This study searches for the biaxial strain in the (0001) plane that brings the strain normal to the plane of GaAs (wurtzite) to −0.69 %, to within 0.10 %, using MACE-MPA-0 calculations in MACE 0.3.16. Runs can be performed at -3, -1.5, +1.5 and +3 %, and at no settings in between.

The first run, at −1.5 %, gives 0.75 %. At this point the result is too high. It is known that a crystal that is stretched in a plane usually gets thinner across it. This points the search toward +1.5 %, where the value is −0.64 %. At +1.5 %, the calculation gives −0.64 %, which meets the target of −0.69 %. In total, two runs were needed.